We seek the strain along [0001] under uniaxial stress that brings the uniaxial stress of Sc2GaInO6 (P-3m1) to −3.0 GPa. The tolerance is 0.3 GPa. Calculations use SevenNet-l3i5 in SevenNet. Calculations are available only at -1.5, -0.75, +0.75 and +1.5 %.

A first run at −0.75 % yields −1.6 GPa. The value so far is too high. Since more stretching needs more tensile stress, the next run uses −1.5 %. It gives −3.2 GPa. The result lies within the tolerance. The search ends after two runs.